Which biaxial strain in the (001) plane gives KMgF3 (cubic perovskite) a minimum direct gap of 10.144 eV, within 0.020 eV? Calculations with PBE0@PBE in GPAW will tell us. Just so it's clear where the structures come from, they had been relaxed with PBE beforehand, not with the method used for these values. Here the choice is fixed in advance: a run is possible at 0, +1.2, +2.4 and +3.6 % and at no other setting.

At 0 %, the first calculation comes out at 10.270 eV. Look at where we started: an end of the range, and the value was already too high. Only one direction is left, so we go to +2.4 %, which gives 10.024 eV.

If the change were linear, the target would be at about +1.2 %. Nearest to that is +1.2 %, and the run there gives 10.135 eV. Here the result is inside the tolerance, and the search is done after three runs.